### Screening crystals that contain strontium for a set Young's modulus

Among 14 crystals that contain strontium, we search for one with a Young's modulus of 40 GPa, within 3 GPa, calculating each candidate in turn with PET-OMat-S in UPET. Earlier calculations already give the volume per atom of each candidate, listed below.

| candidate | structure | volume per atom (Å³) |
|---|---|---|
| Na5Sr2Bi3 | I4/mmm | 36.341 |
| Sr2VAlO6 | P4/mmm | 11.432 |
| Sr4NbSbS8 | C2/m | 26.633 |
| SrMg2Bi2 | P-3m1 | 32.887 |
| Sr2VSbO6 | Pm | 16.184 |
| BaSrAl2Pt2 | Pmm2 | 26.440 |
| Sr4H4Br3Cl | I4mm | 21.848 |
| SrMg2AsP | P3m1 | 24.484 |
| SrCdSn2P4 | I-4 | 28.873 |
| K4SrSe2I2 | P4/mmm | 47.882 |
| SrTiGa4 | P6/mmm | 20.953 |
| Sr2InSbS6 | Pmm2 | 27.247 |
| Sr3Nb2S7 | C2/m | 24.048 |
| SrAlPt | P-6m2 | 25.060 |

Earlier results for crystals that contain strontium show that those with a larger volume per atom mostly have a lower Young's modulus. This trend guides the choice of candidates.

For Sr2VSbO6, the first candidate, the calculation returns 84 GPa. Too high. We turn to Sr4H4Br3Cl, whose volume per atom is larger at 21.848 Å³, and obtain 47 GPa. The last two results, joined by a straight line, suggest a volume per atom of about 22.920 Å³. Among those left, Sr3Nb2S7 (24.048 Å³) fits best. Its result is 70 GPa. Against expectation, Sr3Nb2S7 takes the result further from the target. The volume per atom clearly does not settle everything, and the search goes on. Since the value lies above the target, we choose Sr2InSbS6 for its larger volume per atom, 27.247 Å³. Its result is 38 GPa. With that, the search finds its crystal and ends.